## Finding a wanted electron affinity among films that contain magnesium

The search covers 14 films that contain magnesium, with the goal of an electron affinity of 3.277 eV to within 0.090 eV. Candidates are calculated one by one with HSE06@PBE as implemented in GPAW. The atomic positions and cell shapes were optimized in advance with another method, PBE.

From earlier calculations, the band gap is known for every candidate. The values are shown below.

```
candidate             crystal structure                     film  band gap (eV)
MgO(001)                      rock salt                    4.3 Å            4.8
MgZn3Cd2O6(10-10)                     –  10 Å, Cd at the surface            2.6
Mg2Zn3SnSe3S3(10-10)               P31m                    6.0 Å            1.9
MgZn2SeS2(100)                    I-4m2                    6.0 Å            3.2
MgH2(001)                        rutile                    9.0 Å            4.5
MgCdSe2(11-20)                     P3m1                    8.6 Å            2.9
MgZnF4(100)                     P-42_1m                    7.1 Å            6.9
MgTe(10-10)                    wurtzite                    4.0 Å            3.6
Mg6Te2SeS3(10-10)                  P31m                   12.8 Å            3.3
MgF2(100)                             –    9 Å, F at the surface            8.6
MgSiSb2(010)                     Pna2_1                    4.5 Å            1.4
MgZnSeS(11-20)                     P3m1                    6.1 Å            3.6
CaMgF4(010)                        Cmmm                   10.7 Å            7.8
MgBeO2(11-20)                      P3m1                    7.6 Å            5.0
```

Earlier results for films that contain magnesium indicate that the band gap and the electron affinity mostly move in opposite directions. Candidates with a larger band gap are therefore expected to have a smaller electron affinity. For the first candidate, MgH2(001), the calculated electron affinity is 1.734 eV. Since the result is below the target, a crystal with a smaller band gap is chosen next. This is MgSiSb2(010), whose band gap is 1.4 eV, and its result is 3.980 eV. The last two results, joined by a straight line, indicate a band gap of about 2.4 eV. The next candidate is therefore MgZn3Cd2O6(10-10), whose band gap of 2.6 eV is closest, and the calculation gives 4.560 eV. The result for MgZn3Cd2O6(10-10) moved away from the target, against the rule of thumb, so the band gap is not the only factor that matters. The search continues. Because the last result is too high, the search moves to a crystal with a larger band gap, namely MgZnSeS(11-20) (3.6 eV). The result is 3.109 eV. This is too low, so the next candidate should have a smaller band gap: MgZn2SeS2(100), with 3.2 eV. It gives 3.329 eV. After five runs, MgZn2SeS2(100) is found to meet the target, with a calculated value of 3.329 eV.